We want the electronic permittivity of BaIF (P4/nmm) to come to 3.587, give or take 0.005, and we look for the strain along [110] under uniaxial stress that does this. Each run is a PBE calculation in the unnamed plane-wave code. We can only run the calculation at the following settings: -2.25, -1.5, -0.75 and 0 %.

Our first calculation is at -2.25 %. It gives 3.503.

The first run used a setting at one end of the range, and its value came out too low. That leaves only settings on one side, so the next run uses -1.5 %, which gives 3.554.

A straight line through the last two runs reaches the target at about -1.01 %. The nearest setting available is -0.75 %, and it gives 3.588.

That is within the tolerance, and the search ends here.

Here are the runs from this section once more, in the order in which they were done.

| strain (%) | electronic relative permittivity |
|---|---|
| -2.25 | 3.503 |
| -1.5 | 3.554 |
| -0.75 | 3.588 |